# Screening crystals that contain lead for a chosen band gap

We search 12 crystals that contain lead for a band gap of 1.99 eV, within 0.09 eV, calculating one candidate after another with PBE+D3(BJ) in VASP 6.6.1. We used structures already relaxed with PBEsol and did not relax them again. This table gives the known mean atomic mass for every candidate.

```
candidate	structure	mean atomic mass (u)
La5Pb3Br	P6_3/mcm	155.12
HgPbTeS	P3m1	141.86
Na2PbO2	P2_12_12_1	57.04
Ba2PbO4	I4/mmm	77.98
La3Pb7	Cmmm	186.71
CsRbPb2Br6	P4/mmm	111.22
CsRbPb2Cl6	P4/mmm	84.55
CsRbPb2F6	P4/mmm	74.68
CsRbPbI5Br	Imm2	126.66
Cs2Pb2Br3Cl3	P-4m2	102.63
Sn9Pb	C2	127.56
CsRbPb2I6	P4/mmm	139.42
```

Earlier results for crystals that contain lead show that those with a higher mean atomic mass mostly have a smaller band gap. We use this to choose the next candidate.

Starting with CsRbPb2Br6, we get 1.51 eV.

Too low. We move to a lower mean atomic mass and take Cs2Pb2Br3Cl3, with 102.63 u, which gives 1.74 eV.

Drawing a line through the last two points, the target sits near a mean atomic mass of 93.29 u. CsRbPb2Cl6 comes closest with 84.55 u and gives 1.95 eV.

The search stops with this crystal, since it is the one we were looking for.